The aim is to find the biaxial strain in the (10-10) plane at which the density of states near the Fermi level of PtIr (R-3m) reaches 1.365 states/eV per atom, within 0.009 states/eV per atom. This is determined with r2SCAN calculations in VASP 6.6.1. Runs are available at -1.5, 0, +1.5 and +3 % and at no intermediate or further settings.

At 0 %, the first calculation gives 1.264 states/eV per atom.

This is too low. Since one run does not show which direction to go, a second run is made at -1.5 %. It gives 1.186 states/eV per atom.

A straight line through the last two runs reaches the target at about +1.9 %. The nearest available setting is +1.5 %, which gives 1.330 states/eV per atom.

Continuing in the same direction to +3 % gives 1.365 states/eV per atom, as the previous step was too short.

This is within the tolerance, so the search ends after four runs.